# Searching among crystals of three elements for a chosen transverse speed of sound

Which of 10 crystals of three elements has a transverse speed of sound of 2.240 km/s, within 0.050 km/s? To answer this, the transverse speed of sound of one candidate after another is calculated with SevenNet-0 in SevenNet 0.13.0.

The table below gives the mean nearest-neighbour distance of each candidate, taken from earlier calculations.

| candidate | mean nearest-neighbour distance (Å) |
|---|---|
| CdSnF4 (R-3m) | 2.4057 |
| TaIrO4 (Pmn2_1) | 1.9702 |
| Mg5Se2S3 (Cm) | 2.4945 |
| SrSn3Te4 (Pm-3m) | 3.2789 |
| HfNbCl6 (Fm-3m) | 2.4454 |
| Hf2GaC (P6_3/mmc) | 2.4486 |
| YCdPd (P-62m) | 2.8991 |
| Mo2AsP (Pmn2_1) | 2.4938 |
| VGaO3 (R-3) | 1.9541 |
| Mg3SeO2 (P-3m1) | 2.2988 |

Previous work on crystals of three elements indicates that a larger mean nearest-neighbour distance usually accompanies a lower transverse speed of sound. This relation helps decide which candidate to try next.

1. We begin with CdSnF4, for which the calculation gives 1.689 km/s.
2. The result lies below the target, so the next choice is TaIrO4, with a smaller mean nearest-neighbour distance of 1.9702 Å. This gives 2.267 km/s.

This crystal is therefore the one that was looked for, and the search ends here.